# Finding the biaxial strain in the (001) plane that gives Cu2Sb (P4/nmm) the wanted density

The question here is which biaxial strain in the (001) plane gives Cu2Sb (P4/nmm) a density of 8.67 g/cm³, within 0.01 g/cm³, and we settled it with PET-OMAD-S calculations in UPET 0.3.1. Calculations are available only at -1.5, -0.75, 0, +0.75 and +1.5 %, so the answer is limited to these settings.

Starting at −0.75 %, we obtain 8.80 g/cm³. The value so far is too high, and since stretching a crystal usually lowers its density, the next run moved to 0 %, which gave 8.74 g/cm³. A straight line through the last two runs reaches the target at about +0.87 %. The nearest available setting is +0.75 %, which gives 8.67 g/cm³. This is within the tolerance, which ends the search after three runs.